**Screening crystals that contain gallium by Young's modulus**

Among 8 crystals that contain gallium, we look for one with a Young's modulus of 79 GPa, to within 8 GPa. Candidates are calculated one after another with PET-OMAD-S in UPET. The following table lists the mean nearest-neighbour distance of each candidate, known from earlier calculations.

| candidate | structure | mean nearest-neighbour distance (Å) |
|---|---|---|
| GaInSb2 | F-43m | 2.71 |
| Al2GaBiAs2 | P3m1 | 2.50 |
| Al6GaBAs8 | P-42m | 2.35 |
| ScGaInN3 | P2_1/m | 2.18 |
| GaN | wurtzite | 1.95 |
| Al3GaAg4S8 | C2 | 2.33 |
| Sc3GaN4 | Cmmm | 2.18 |
| GaIn3N4 | Pm-3m | 2.29 |

In earlier results for crystals that contain gallium, the mean nearest-neighbour distance and the Young's modulus mostly move in opposite directions: a larger mean nearest-neighbour distance, a lower Young's modulus. This trend guides the search among the candidates.

We start with Sc3GaN4. The result is 326 GPa.

The last result is too high, so the next candidate has a larger mean nearest-neighbour distance: GaInSb2, with 2.71 Å. It gives 57 GPa.

Since the value is below the target, we move to a smaller mean nearest-neighbour distance and take Al6GaBAs8, whose mean nearest-neighbour distance is 2.35 Å. The result is 106 GPa.

Fitting a straight line to the last two results gives a mean nearest-neighbour distance of roughly 2.55 Å. Of those left, Al2GaBiAs2 (2.50 Å) is nearest, and its value is 68 GPa.

After four runs, the search stops here. The rule and the results so far place the mean nearest-neighbour distance of the wanted crystal between 2.35 Å and 2.50 Å. No untried candidate has a mean nearest-neighbour distance in that range. The closest value came from Al2GaBiAs2, with 68 GPa.